The electron affinity of MoTe2 (single layer) as a function of strain along the line at right angles to a shortest lattice vector under uniaxial stress

Calculations with PW91 in PySCF 2.15.1 are used to answer one question: at which strain along the line at right angles to a shortest lattice vector under uniaxial stress does MoTe2 (single layer) reach an electron affinity of 3.83 eV, within 0.01 eV? The atomic positions and cell shapes had already been relaxed with LDA. The present calculations start from those structures. The choice is restricted. Runs are possible at 0, +1.5, +3 and +4.5 %, and not at values in between.

At 0 %, the starting point, the value comes out as 3.67 eV.
The opening run, at one extreme of the settings, fell short of the target. Because of this, only settings on one side are left. We try +1.5 % next and obtain 3.74 eV.
The last two runs define a straight line. It meets the target at about +3.4 %, so we take the nearest setting, +3 %. The result is 3.83 eV.
That value is near enough to the target, so we stop after three runs.